# Screening crystals of space group I-4 for a target formation energy

For 11 crystals of space group I-4 I look for a formation energy of -3.12 eV/atom, allowing 0.09 eV/atom. The formation energy is calculated in VASP 6.6.1 with PBE, one candidate after another.

I list the volume per atom of each candidate as found in earlier calculations.

| candidate | volume per atom (Å³) |
|---|---|
| In2CdTe4 | 37.24 |
| ScZrTiTaO8 | 10.86 |
| Ga2CdTe4 | 33.66 |
| Al2CdTe4 | 33.74 |
| SnCO4 | 13.14 |
| MgZnCd2Te4 | 34.00 |
| YMg4NbO8 | 14.52 |
| InPS4 | 26.07 |
| TaOsBi2O8 | 13.91 |
| ZnGa2Te4 | 31.60 |
| Hf5SiN8 | 13.13 |

In earlier results for crystals of space group I-4, crystals with a larger volume per atom mostly had a higher formation energy. I rely on this when picking the next candidate. Beginning with YMg4NbO8, I get -2.72 eV/atom. Since the result lies above the target, I choose a candidate with a smaller volume per atom. It is ScZrTiTaO8 (10.86 Å³), and the result is -3.14 eV/atom. This is the crystal I was looking for.